# Which biaxial strain in the (110) plane gives the in-plane stress we want for AgCl (rock salt)

This search looks for the biaxial strain in the (110) plane at which the in-plane stress of AgCl (rock salt) hits 1.199 GPa to within 0.100 GPa, using PBEsol as implemented in VASP. Only -3, -1.5, +1.5 and +3 % are available as settings for a run.

A first calculation at −3 % yields −1.157 GPa. The current result is too low. It helps to recall that more stretching needs more tensile stress. Following that, we moved to +1.5 %, with a result of 0.571 GPa. A linear estimate from the last two runs points to about +3.1 %. We run at the closest available setting, +3 %, and get 1.140 GPa. The result lies within the tolerance, and we stop the search at this point.